**Search among crystals that contain silicon for a crystal with a given minimum direct gap**

This search looked for a crystal among 9 crystals that contain silicon whose minimum direct gap was 2.912 eV to within 0.080 eV. Each candidate was calculated separately with PBE in GPAW.

Earlier calculations had already given volume per atom for every candidate. These values are listed below.

| candidate | volume per atom (Å³) |
|---|---|
| SiGe3O8 (C2/m) | 9.341 |
| Si3Ge (C2/m) | 21.272 |
| TiNiSi (half-Heusler) | 14.458 |
| ZrHfSi2O8 (Cmm2) | 10.431 |
| GeSiO3 (cubic perovskite) | 9.455 |
| Si3As4 (P-43m) | 22.128 |
| TiSi5N8 (R-3m) | 8.939 |
| Al2SiO5 (Cmcm) | 9.593 |
| Ti2PdPtSiGe (Pmm2) | 17.387 |

Candidates were picked using a trend seen in earlier results for crystals that contain silicon, where those with a larger volume per atom mostly showed a smaller minimum direct gap. For the first candidate, Al2SiO5, the calculated minimum direct gap was 5.378 eV. The value was too high. The search moved to a larger volume per atom with Si3Ge (21.272 Å³), which gave 0.837 eV. A straight line through the last two results put the target at a volume per atom of about 15.935 Å³. Of the remaining candidates, Ti2PdPtSiGe came nearest, with 17.387 Å³, and it gave 0.832 eV. The result for Ti2PdPtSiGe did not follow the rule of thumb and moved away from the target. Volume per atom was evidently not all that mattered, and further candidates were calculated. Since the last result fell short of the target, ZrHfSi2O8 was tried next, as its volume per atom of 10.431 Å³ was smaller. It gave 2.918 eV. This crystal was within the tolerance of the target, and the search ended after four runs.